## Finding a match for a given band gap in crystals with the zinc-blende structure

Task: find which of 13 crystals with the zinc-blende structure has a band gap of 1.955 eV, within 0.090 eV. The band gap is calculated for one candidate at a time, with rSCAN in GPAW. All geometries come from a prior relaxation with PBEsol.

For every candidate, the mean atomic mass is known in advance. It is given below.

```
candidate  mean atomic mass (u)
AlP                       28.98
CuO                       39.77
SiC                       20.05
HgSe                     139.78
SnC                       65.36
ZnO                       40.69
GaP                       50.35
AlN                       20.49
CdSe                      95.69
GaN                       41.87
HgTe                     164.09
SiGe                      50.36
NiO                       37.35
```

The choice follows a trend seen in earlier results. For crystals with the zinc-blende structure, those with a higher mean atomic mass mostly have a smaller band gap. Start: GaN, with a band gap of 2.357 eV. Too high. We choose SiGe, with a higher mean atomic mass of 50.36 u. It gives 0.765 eV. The value falls short. A crystal with a lower mean atomic mass should help. GaP, at 50.35 u, gives 1.867 eV. This is the crystal in question, and the search is done.